Target: a density of 4.7 g/cm³ within 0.1 g/cm³, among 16 crystals that contain scandium. Each candidate is calculated in turn with PBEsol in VASP 6.6.1. Known mean atomic mass of the candidates:

| candidate | mean atomic mass (u) |
|---|---|
| Y2ScAlO6 (I4/m) | 35 |
| Sc3SbTe5Se (Cm) | 97 |
| YScAlN3 (P2/c) | 34 |
| YSc3InN5 (Cmmm) | 41 |
| ScAlO3 (cubic perovskite) | 24 |
| LuScO3 (P3m1) | 54 |
| Sc5GaN6 (P4/mmm) | 32 |
| ScInS2 (R-3m) | 56 |
| ScAl2Ga3N6 (P31m) | 33 |
| Sc5InN6 (C2/m) | 35 |
| ScCuS2 (P3m1) | 43 |
| LuSc3N4 (P-43m) | 46 |
| Sc3AlN4 (P2_1/m) | 27 |
| ScFe2 (cubic Laves) | 52 |
| Sc4InN5 (C2/m) | 36 |
| Sc2Ni3S2 (R-3m) | 47 |

Earlier results for crystals that contain scandium show that a higher mean atomic mass mostly goes with a higher density. This guides the choice among the candidates.

The search starts with YSc3InN5, whose density comes out as 5.6 g/cm³. The result is too high, so ScAlO3 follows, with a lower mean atomic mass of 24 u. It yields 4.2 g/cm³. A linear estimate from the last two results places the target near a mean atomic mass of 30 u. The closest remaining candidate is Sc5GaN6, at 32 u, giving 4.8 g/cm³. The result is within the tolerance, and this crystal is the one sought.